Selecting from crystals that contain aluminium a crystal with a wanted band gap

Exercise: which of 11 crystals that contain aluminium has a band gap of 1.16 eV, within 0.03 eV? The band gap is calculated with PBEsol+D3(BJ) in GPAW, one candidate at a time. Before these calculations, the crystal structures were relaxed with PBEsol.

The table below lists the mean atomic mass of each candidate, known in advance.

```
candidate            mean atomic mass (u)
AlGaInN3 (Cm)                        42.3
Al2InP3 (P3m1)                       43.6
Al2InSb3 (P3m1)                      89.0
Mg2ZnAl3Sb3Te3 (Cm)                  78.6
AlInHgTe4 (I-4)                     121.8
Al2InAs3 (P3m1)                      65.6
Al3GaAsP3 (Cm)                       39.8
Al3GaB2Sb6 (P31m)                    75.2
Al2Ga2As3P (Cm)                      56.1
AlGaS3 (R3c)                         38.6
Al3AsP2 (P3m1)                       36.3
```

Earlier results for crystals that contain aluminium show mean atomic mass and band gap mostly moving in opposite directions: a higher mean atomic mass, a smaller band gap. The next candidate is chosen accordingly.

Calculating Al3AsP2 first yields a band gap of 1.25 eV. The result is above the target, so we move to a higher mean atomic mass and take AlGaInN3, at 42.3 u. Result: 1.28 eV. AlGaInN3 goes the wrong way, contrary to the rule of thumb. So mean atomic mass is not the whole story. We go on. Since the value is too high, Al2InP3 follows, its mean atomic mass being higher at 43.6 u. It yields 1.16 eV. This is the one looked for. It agrees with 1.16 eV within the tolerance.